One at a time, 11 crystals that contain silicon are calculated with PBE+U in VASP 6.6.1 until one has a maximum atomic spin moment of 1.84 μB, within 0.20 μB. The volume per atom of every candidate is already known from earlier calculations. The values are these.

\begin{tabular}{lrr}
\hline
candidate & structure & volume per atom (Å³) \\
\hline
CaEu2Ga3Si3 & P6\_3/mmc & 22.8 \\
CaCoSi2O6 & C2/c & 11.5 \\
Gd6CdSi2Te14 & P3 & 31.0 \\
BaCrSi3O9 & P-6c2 & 13.5 \\
K4MnSi2O7 & P-1 & 17.8 \\
LiVSi2O6 & C2/c & 10.8 \\
Gd2Si2O7 & C2/m & 13.8 \\
VCu2SiO5 & P2\_1 & 11.0 \\
GdW2SiB & Cmcm & 17.2 \\
VAg2SiO5 & P4/nmm & 13.1 \\
Gd2Fe12Si7 & P-6 & 13.0 \\
\hline
\end{tabular}

Among crystals that contain silicon, a larger volume per atom has mostly gone with a larger maximum atomic spin moment in earlier results. The search uses this as a guide, within crystals that contain silicon.

For CaCoSi2O6, the first candidate, the maximum atomic spin moment is 2.76 μB. Since the value is too high, LiVSi2O6 is chosen for its smaller volume per atom of 10.8 Å³. Its result is 1.89 μB. This crystal is the one sought. The search is complete after two runs.